Which biaxial strain in the (001) plane gives MgZnO2 (Cmmm) the strain normal to the plane I want

Goal: a strain normal to the plane of -1.767 % for MgZnO2 (Cmmm), within 0.200 %, by adjusting the biaxial strain in the (001) plane. Calculations: rigid-ion Morse, LAMMPS 22 Jul 2025. The only settings available for runs are -1.6, -0.8, +0.8 and +1.6 %.

The first run, at +0.8 %, gives -0.914 %.

The result so far is too high. Since a crystal that is stretched in a plane usually gets thinner across it, I moved to +1.6 %, which gives -1.757 %.

This meets the target of -1.767 % within the tolerance, and I stopped after two runs.